The question for Zn2SiO4 (I-42d) is at which biaxial strain in the (001) plane its volume per atom reaches 10.974 Å³, within 0.010 Å³. We answer it with PBEsol calculations in SIESTA. Runs exist for -3, -2, -1 and 0 % and for no other settings, so the question has to be answered on this grid.

The search begins at 0 %, where the value is 11.220 Å³. Our current result is too high. We know from physics that stretching a crystal usually gives it more volume. This points to -1 % as the next setting, and the calculation gives 11.124 Å³.

A straight line through the last two runs reaches the target at about -2.6 %. The nearest setting available is -3 %, which gives 10.975 Å³. This agrees with the target within the tolerance, which concludes the search.